This search looked for the pressure that brought the Poisson's ratio of CsF (rock salt) to 0.367, within 0.002, using PBEsol calculations in Quantum ESPRESSO 7.5. No runs were possible at settings other than 0, 1, 2 and 3 GPa.

A first run was made at 0 GPa, giving 0.318. Starting from an extreme setting gave a value that was too low. With every remaining setting on one side, 1 GPa was tried next, and the result was 0.338. A straight line through the last two runs reached the target at about 2.4 GPa. The nearest available setting was 2 GPa, which gave 0.353. The straight line through the two latest points met the target at about 2.9 GPa. At 3 GPa, the nearest available setting, the result was 0.366. This met the target within the tolerance. In all, four runs were made.